Search among crystals of space group C2/m for a target band gap

This section records a search among 11 crystals of space group C2/m for one with a band gap of 0.9 eV, within 0.2 eV. Each candidate was calculated in turn with GLLB-SC in GPAW. The crystal structures come from an earlier relaxation with r2SCAN.

I already had the mean atomic mass for each candidate, as given below.

| candidate | mean atomic mass (u) |
|---|---|
| Sc2Ti2O7 | 27 |
| Si3SnO8 | 28 |
| Mg2HgC3N6 | 31 |
| Mg5ZnS6 | 32 |
| CdPb3Te4 | 156 |
| Pb4Te2SeS | 149 |
| HfTiGe2O8 | 42 |
| In2O3 | 56 |
| ScInCu2O4 | 44 |
| Si4Ge | 37 |
| YSc2N3 | 37 |

For crystals of space group C2/m, earlier results indicate that a higher mean atomic mass mostly goes with a smaller value of band gap, and I chose the candidates with this in mind.

For the first candidate, YSc2N3, the band gap is 1.3 eV.

That is too high, so I turned next to a crystal with a higher mean atomic mass: ScInCu2O4, whose mean atomic mass is 44 u. It gives 2.7 eV.

Against the rule of thumb, ScInCu2O4 took the result further from the target. The mean atomic mass alone does not decide the outcome, and the search goes on. Since the result is too high, the next candidate has a higher mean atomic mass. I chose In2O3 (56 u), which gives 2.8 eV.

Here the result for In2O3 went against the rule of thumb, away from the target. Since the mean atomic mass does not settle it, the search continues. Since the result is too high, the next candidate has a higher mean atomic mass. I chose Pb4Te2SeS (149 u), which gives 1.3 eV.

Too high, so I looked for a higher mean atomic mass and took CdPb3Te4 (156 u). The result is 0.8 eV.

This crystal is the one I was looking for.